The question here is which of 12 crystals that contain zinc reaches a maximum zone-centre phonon frequency without LO shift of 832.9 cm⁻¹, give or take 30.0 cm⁻¹. We calculated the maximum zone-centre phonon frequency without LO shift one candidate at a time, using PET-OMat-S in UPET. From earlier calculations we already know the volume per atom for every candidate. These values are shown here:

```
candidate,structure,volume per atom (Å³)
Zn4SnS5,R3m,21.5
ZnAlSbTe,R3m,29.9
BaZnTeSe,R3m,30.9
SrZn2Si2,P-3m1,22.2
ZnCdHgS3,Cm,24.2
Zn3Cd2TeS4,R3m,24.2
ZnCdTe2,R3m,32.9
Zn6SnSe7,I4/mmm,20.7
LaZnFeO4,R3m,14.1
ZnPbSbP,Pmm2,29.2
SrVZnO4,I4mm,13.0
Zn3Te2S,P3m1,26.4
```

Previous results for crystals that contain zinc suggest that the volume per atom and the maximum zone-centre phonon frequency without LO shift tend to move in opposite directions: a larger volume per atom mostly means a lower maximum zone-centre phonon frequency without LO shift. We let this guide our choice.

The first candidate is ZnCdTe2, and its maximum zone-centre phonon frequency without LO shift comes out as 164.0 cm⁻¹.

That falls short of the target. Moving to a smaller volume per atom, we tried LaZnFeO4 at 14.1 Å³, which gives 634.7 cm⁻¹.

Since this is too low, the next candidate should have a smaller volume per atom. We chose SrVZnO4 (13.0 Å³) and got 870.7 cm⁻¹.

We made three runs in total and did not find the crystal we were after. From what we have seen so far, and following the rule that guided the search, its volume per atom should be somewhere between 13.0 Å³ and 14.1 Å³. Unfortunately, no candidate we have not tried yet lies between those two values. The best we managed was 870.7 cm⁻¹, for SrVZnO4.